Choice of strain along [111] under uniaxial stress for a required Drude plasma energy in TiN (rock salt)

The Drude plasma energy of TiN (rock salt) depends on the strain along [111] under uniaxial stress. Target: 7.862 eV, tolerance 0.008 eV. Each run is a PBEsol calculation in the unnamed plane-wave code. The calculations cover 0, +0.8, +1.6 and +2.4 %. No other settings are available.

At 0 %, the first calculation gives 7.915 eV. Run one was made at an extreme setting and came out too high. That leaves settings on one side only. +0.8 % is next, with a result of 7.879 eV. The last step went the right way but not far enough. Next is +1.6 %, further on. It gives 7.838 eV. No setting meets the tolerance. The target 7.862 eV lies between the results for +0.8 % and +1.6 %, two neighbouring settings. Neither is close enough. The nearest is +0.8 %, with 7.879 eV. A straight line between the two results reaches the target at about +1.13 %.